Density of crystals that contain selenium: search for a target value

Which of 11 crystals that contain selenium has a density of 4.483 g/cm³, within 0.100 g/cm³? The density is calculated with PBEsol in VASP, one candidate at a time.

The table lists the known mean atomic mass of every candidate.

| candidate | structure | mean atomic mass (u) |
|---|---|---|
| Zn3Cd2HgSe6 | P3m1 | 91.28 |
| Cd2PbSe3 | I-4m2 | 111.49 |
| Cd4Te3Se | P3m1 | 113.93 |
| ZrHf2GeSe8 | R3m | 96.05 |
| Cd5PbTeSeS4 | Cm | 92.01 |
| CdPb3Se4 | Pm-3m | 131.24 |
| FeCu3Se4 | P-43m | 70.30 |
| Hg4Te3Se | Pmm2 | 158.02 |
| Zn2BeSeS2 | I-4m2 | 47.14 |
| IrSe2 | rutile | 116.72 |
| LiInSe | P4/mmm | 66.91 |

For crystals that contain selenium, earlier results link the mean atomic mass to the density: where the mean atomic mass is higher, the density is mostly higher. The choice of candidates follows this.

For Zn2BeSeS2, the first candidate, the density comes out as 4.248 g/cm³.

This is too low, so a crystal with a higher mean atomic mass is next: LiInSe, at 66.91 u. It gives 4.539 g/cm³.

This is the crystal that was looked for, and the search ends.